The question here is which of 9 crystals of four elements has a formation energy of −2.0811 eV/atom, within 0.0900 eV/atom. We calculate the formation energy one candidate at a time, with PBEsol in CP2K 2026.2.

Each candidate's volume per atom is known from previous calculations and is listed below.

| candidate | volume per atom (Å³) |
|---|---|
| BaSrZr2O6 (Pmma) | 14.5 |
| NbSiGeO6 (P2) | 17.2 |
| KAsCO (R3m) | 28.0 |
| TaSn2BiO6 (R-3) | 14.8 |
| TaNb2VO10 (Amm2) | 16.3 |
| Pb4TeSeS2 (P2/m) | 29.5 |
| AlGaAg2Te4 (I-4) | 30.8 |
| K2TaNbO6 (Amm2) | 12.7 |
| TaVSiC (R3m) | 12.6 |

Among crystals of four elements, a larger volume per atom has mostly gone with a higher formation energy in earlier results, and the search uses this to choose candidates. Our first calculation is for AlGaAg2Te4, with a result of −0.2445 eV/atom. Above target. Going to a smaller volume per atom, we calculate NbSiGeO6 (17.2 Å³) and get −2.0610 eV/atom. Since the value is within the tolerance, this is the crystal the search was meant to find.